Target: a lattice parameter a of 4.429 Å for IrO2 (rutile), within 0.004 Å. Variable: pressure. Method: PBEsol in VASP. The calculations can be done at 0, 3, 6, 9 and 12 GPa and at no other setting.

At 6 GPa, the first run gives 4.448 Å.
Because pressure usually shortens the lattice parameters and the current value is too high, the next setting to try is 12 GPa. This yields 4.414 Å.
A straight line through the last two runs reaches the target at about 9.4 GPa. The nearest available setting is 9 GPa. It gives 4.431 Å.
This lies within the tolerance. The search ends.